### The transverse speed of sound of crystals of space group P4/mmm and the choice of a crystal

Among 14 crystals of space group P4/mmm, one with a transverse speed of sound of 2.295 km/s, within 0.050 km/s, is sought. Candidates are calculated one at a time with MACE-MPA-0 in MACE.

The candidates and their known mean atomic mass are these:

| candidate | mean atomic mass (u) |
|---|---|
| NaLaSn2O6 | 49.53 |
| TaCo6Mo | 78.81 |
| NiIrSi4 | 60.54 |
| TaAl5Rh4 | 72.75 |
| RbHf2AlO6 | 56.54 |
| Ti2MnFe | 51.63 |
| TiTa2Ru3 | 118.83 |
| CaTiSO2 | 30.40 |
| NaInO | 51.27 |
| Ba2NbBiO6 | 67.25 |
| Co2AgW | 102.39 |
| MnFeNi5Pd | 63.83 |
| TaCo2Ag | 101.67 |
| SrAgO2 | 56.87 |

Since earlier results for crystals of space group P4/mmm mostly pair a higher mean atomic mass with a lower transverse speed of sound, the search is steered accordingly.

For Ti2MnFe, the first candidate, the transverse speed of sound comes out as 3.559 km/s.

Since the result lies above the target, the next candidate should have a higher mean atomic mass. The choice is TaCo2Ag (101.67 u), giving 2.568 km/s.

A linear estimate from the last two results places the target near a mean atomic mass of 115.45 u. The closest remaining candidate is TiTa2Ru3 (118.83 u), which gives 2.270 km/s.

The crystal sought is thus found, its value meeting the target of 2.295 km/s within the tolerance.